Si7Ge (Pmm2): the pressure at which a target lattice parameter b is reached

It is to be determined at which pressure a lattice parameter b of 7.704 Å ± 0.005 Å is obtained for Si7Ge (Pmm2). PBEsol calculations are run in VASP for this. Runs may be carried out at 0, 1, 2, 3 and 4 GPa, and at no other settings.

At 0 GPa, a value of 7.731 Å is found in the first run.

It is known that pressure usually shortens the lattice parameters. With the current value too high, the search was therefore moved to 2 GPa, which gave 7.677 Å.

About 1.0 GPa is obtained as a linear estimate from the last two runs. 1 GPa is the nearest setting available, and 7.703 Å is found there.

Since the tolerance is satisfied, the search stops at this point, after three runs.